The search covers 8 films with (110) faces that contain bromine. Electron affinity is calculated successively with r2SCAN in VASP until a value within 0.100 eV of 4.437 eV is found. Earlier calculations give the following mean nearest-neighbour distance for each candidate.

\begin{tabular}{lrrr}
\hline
candidate & crystal structure & film & mean nearest-neighbour distance (Å) \\
\hline
CaBrCl(110) & P2/m & 7.1 Å & 2.713 \\
CuBr(110) & zinc blende & 10.1 Å & 2.400 \\
Na3BrCl2(110) & I4/mmm & 8.6 Å & 2.787 \\
RbKIBr(110) & P4/mmm & 10.4 Å & 3.463 \\
Cs2PtBr6(110) & Fm-3m & 11.7 Å & 2.769 \\
AgBr(110) & rock salt & 14.0 Å & 2.823 \\
Cs2IBr(110) & P4/mmm & 6.2 Å & 3.707 \\
RbBr(110) & rock salt & 12.4 Å & 3.400 \\
\hline
\end{tabular}

In earlier results for films with (110) faces that contain bromine, mean nearest-neighbour distance and electron affinity mostly move in opposite directions: a larger mean nearest-neighbour distance means a smaller electron affinity. This informs which candidate is tried. The first candidate is Cs2IBr(110). Its electron affinity is 0.985 eV. Too low. Next candidate with a smaller mean nearest-neighbour distance: Cs2PtBr6(110) (2.769 Å), result 5.033 eV. Fitting a straight line to the last two points gives a mean nearest-neighbour distance of about 2.907 Å. AgBr(110), at 2.823 Å, is the nearest match left. It yields 4.435 eV. This crystal fits the search, which ends after three runs.